We look for the biaxial strain in the (0001) plane that brings the mean nearest-neighbour distance of NbReSe2S2 (R3m) to 2.4674 Å (tolerance 0.0009 Å), using PBE+D3(BJ) in VASP. Runs are possible only at 0, +1, +2 and +3 %.

At +2 %, the first result is 2.4796 Å. Because stretching a crystal usually moves its atoms apart, a value that is too high calls for a step toward 0 %. That run yields 2.4678 Å. With this result inside the tolerance, the search ends. It takes two runs in all.